Screening crystals that contain carbon for a wanted bulk modulus

Using UPET with PET-OMAD-S, candidates among 10 crystals that contain carbon are calculated one by one until one has a bulk modulus of 263 GPa, within 4 GPa. Earlier calculations give the volume per atom of each candidate:

| candidate | structure | volume per atom (Å³) |
|---|---|---|
| SnC | rock salt | 13.33 |
| Zr3Hf3Al6C10 | P3m1 | 11.88 |
| MoSiC2 | Ima2 | 11.52 |
| TaSiC2 | R3m | 12.20 |
| Hf5CN4 | I4/m | 11.54 |
| Sc3C2I | P-3m1 | 16.40 |
| Hf3TiC4 | Pm-3m | 11.74 |
| Si8SnC3 | Cm | 15.42 |
| TiNb3Si2C6 | P3m1 | 12.63 |
| Nb3B2C | Amm2 | 11.91 |

Guide for the choice: in earlier results for crystals that contain carbon, a larger volume per atom mostly comes with a lower bulk modulus.

The first calculation, for SnC, gives 153 GPa. The result lies below the target. The next candidate therefore has a smaller volume per atom: Hf5CN4, at 11.54 Å³, which gives 262 GPa. It meets the target of 263 GPa. This is the crystal sought.